Here is how I found the biaxial strain in the (0001) plane at which VOF (R-3) has an in-plane stress of -2.24 GPa, to within 0.40 GPa. All runs were done with LDA in GPAW. The settings open to us are -1.6, -0.8, +0.8 and +1.6 %, and no other values can be run.

The first setting was +0.8 %, with a result of 2.00 GPa. The value so far was too high, and since more stretching needs more tensile stress, the next setting had to lie on the side that corrects this. I chose -1.6 %, which gave -4.18 GPa.

A linear estimate from the last two runs gives roughly -0.85 %, and since -0.8 % is the nearest available setting, I ran that and obtained -1.98 GPa. Since this lies within the tolerance, the search was complete after three runs.